Which biaxial strain in the (100) plane gives TiO2 (Pnma) a minimum direct gap of 2.682 eV, within 0.007 eV? We answer this with PBEsol calculations in VASP 6.6.1. We treat the settings as a discrete list: -1.2, 0, +1.2 and +2.4 %. A run at any value outside this list is not possible.

We begin at 0 %, which gives 2.647 eV.

We fall short of the target, but one point does not tell us which way to move. A second run at -1.2 % gives 2.684 eV.

The result matches 2.682 eV within the tolerance, which ends the search.

For exactly 2.682 eV, interpolation between the runs suggests about -1.14 %.